Among 11 crystals that contain oxygen I want to find one with a band gap of 3.34 eV, within 0.20 eV. The band gap is computed with HSE06 in the unnamed code for one candidate after another. For every candidate the mean atomic mass is known in advance, as the following table shows.

| candidate | structure | mean atomic mass (u) |
|---|---|---|
| Sr2SO | P4/mmm | 56 |
| MgO | P6_3/mmc | 20 |
| SiO2 | I-42d | 20 |
| TeO2 | P2_12_12_1 | 53 |
| PbTiO3 | cubic perovskite | 61 |
| CaO | zinc blende | 28 |
| HgCr2O4 | spinel | 53 |
| BeO | wurtzite | 13 |
| MgO | CsCl type | 20 |
| SnO | P4/nmm | 67 |
| SiO2 | C2/c | 20 |

I rely on a pattern seen earlier for crystals that contain oxygen: those with a higher mean atomic mass mostly show a smaller band gap. For SiO2 (I-42d), the first candidate, I find 7.71 eV. The result is too high. The next candidate should have a higher mean atomic mass, so I take TeO2, with 53 u, and obtain 4.25 eV. A linear estimate from the last two runs gives a mean atomic mass of about 62 u. The closest candidate still available is PbTiO3, at 61 u, and it comes out at 2.72 eV. From a linear estimate based on the last two results, the target should lie near a mean atomic mass of 58 u. The closest remaining candidate is Sr2SO (56 u). It gives 3.41 eV. That is within the tolerance, so this is the crystal I was looking for.